## Selecting one of the crystals of space group P4mm by its effective hole mass

The question is which of 10 crystals of space group P4mm reaches an effective hole mass of 2.9 mₑ to within 0.1 mₑ. Candidates are calculated one after another with PBEsol in GPAW. Earlier calculations give the following values of band gap for the candidates.

```
candidate     band gap (eV)
KInBrCl                2.38
SrCaTi2O6              1.84
TiPbSeO2               0.87
Cs2LiInCl4             2.87
Cs2Pb2Br3Cl3           1.84
HfTi2Pb3O9             1.57
RbInBrCl               2.41
Cs2Ge2Br3Cl3           0.46
TiSnO3                 0.87
CaSn2PbO6              1.35
```

Among crystals of space group P4mm, earlier calculations indicate that a larger band gap usually goes with a larger effective hole mass, and the search is guided accordingly.

Candidate 1: CaSn2PbO6. Result: 1.5 mₑ. The result falls short of the target. The next candidate therefore has a larger band gap: Cs2LiInCl4 (2.87 eV), which gives 2.9 mₑ. This is the crystal that was sought, and the search ends.